Among 12 crystals that contain oxygen, which one has a density of 4.041 g/cm³ (within 0.200 g/cm³)? We compute candidates singly with optB88-vdW in CP2K 2026.2. For each candidate, the mean atomic mass is already known:

| candidate | structure | mean atomic mass (u) |
|---|---|---|
| GeO2 | rutile | 34.88 |
| Ti3GeO8 | C222 | 28.69 |
| CaMgC2O6 | R-3 | 18.44 |
| BaCaZrHfO6 | Pmmm | 54.31 |
| YTaO4 | P-4m2 | 55.64 |
| HfO2 | fluorite | 70.16 |
| CdGeSn2O4 | Cm | 60.81 |
| LiCuO2 | C2/m | 25.62 |
| SnO | rock salt | 67.35 |
| CO2 | C2/c | 14.67 |
| ZrHfSn2O8 | Pmmm | 52.93 |
| HfSnO4 | I4_1/a | 60.20 |

We let earlier results guide the choice: for crystals that contain oxygen, the density is mostly higher where the mean atomic mass is higher.

The search begins with BaCaZrHfO6 and obtains 6.268 g/cm³. That is too high, so we take a crystal with a lower mean atomic mass: Ti3GeO8, with 28.69 u. It gives 4.142 g/cm³. With this the target 4.041 g/cm³ is reached, and this crystal is our answer. The search uses two runs.